## Selecting from crystals of space group P3m1 by target volume per atom

The aim is to find, among 11 crystals of space group P3m1, one with a volume per atom of 16.99 Å³, to within 0.40 Å³. The volume per atom is calculated with LDA in CP2K, one candidate at a time.

The candidates are listed below with their mean atomic mass, which is already known.

| candidate | mean atomic mass (u) |
|---|---|
| Si4Ge7Sn5 | 75.89 |
| AlAgSb2Se5 | 85.91 |
| ScSbTe3 | 109.90 |
| Hg4TeSeS2 | 134.13 |
| CuSbI2Cl2 | 85.00 |
| BSbP2 | 48.63 |
| MgZn3Te2Se2 | 79.20 |
| Al2GaSb3 | 81.49 |
| Al2GaB3Sb6 | 73.89 |
| ZnCdHgS3 | 79.09 |
| Al2GaPN2 | 30.45 |

Earlier results suggest that, within crystals of space group P3m1, the volume per atom is mostly larger where the mean atomic mass is higher. This informs the next choice.

The first candidate is ScSbTe3, with a volume per atom of 33.68 Å³. That is too high. The next candidate has a lower mean atomic mass: Al2GaPN2 (30.45 u), which gives 13.33 Å³. A linear estimate from the last two results places the target near a mean atomic mass of 44.74 u. The closest remaining candidate is BSbP2, at 48.63 u, which gives 17.13 Å³. That matches the target of 16.99 Å³ within the tolerance, so this is the crystal looked for, found after three runs.